At which biaxial strain in the (111) plane does the volume per atom of CdS (zinc blende) reach 25.3 Å³, within 0.1 Å³? SevenNet-l3i5 calculations in SevenNet 0.13.0 answer this. The entries for this crystal cover -3, -1.5, 0, +1.5 and +3 % and no other settings.

The search begins at −1.5 % with a result of 25.8 Å³.

The current result is too high, and stretching a crystal usually gives it more volume. The search therefore moves to −3 %. This gives 25.3 Å³. The result meets the target of 25.3 Å³ within the tolerance. The search is complete.